### Minimum direct gap among crystals that contain tantalum

The target is a minimum direct gap of 4.672 eV, within 0.050 eV, among 12 crystals that contain tantalum. Each candidate is calculated in turn with RPBE, using SIESTA. The crystal structures had been relaxed with PBE before these calculations. Each candidate's mean atomic mass, known beforehand, is given in the following table.

| candidate | structure | mean atomic mass (u) |
|---|---|---|
| Y2TaNbO8 | P2 | 48 |
| La2TaAlO7 | Cmmm | 54 |
| La2YTaO7 | Cmmm | 60 |
| YTaSi2O8 | I-4 | 38 |
| La2ScTaO7 | Cmmm | 56 |
| Ta2O5 | Cmmm | 63 |
| Ta2O5 | Pmm2 | 63 |
| Ca2ScTaO6 | I4/m | 40 |
| Li2TaNbO6 | R-3 | 38 |
| YTaO4 | P2_1 | 56 |
| Li7TaO6 | R3 | 23 |
| Ca2LaTaO6 | I4/m | 50 |

In earlier results for crystals that contain tantalum, crystals whose mean atomic mass is higher mostly had a smaller minimum direct gap. The search follows this rule within the family.

1. A first calculation, for La2YTaO7, yields 3.392 eV.
2. Since the result falls short of the target, Y2TaNbO8 follows, its mean atomic mass being lower at 48 u. The result is 3.772 eV.
3. The value is below the target. A candidate with a lower mean atomic mass, YTaSi2O8 at 38 u, gives 3.402 eV.
4. The rule of thumb fails for YTaSi2O8, whose result moved away from the target. The search continues with this in mind, as mean atomic mass is not all that matters. With the result too low, Li7TaO6 is chosen for its lower mean atomic mass of 23 u. It returns 4.640 eV.

The search ends here, since this crystal meets the target of 4.672 eV.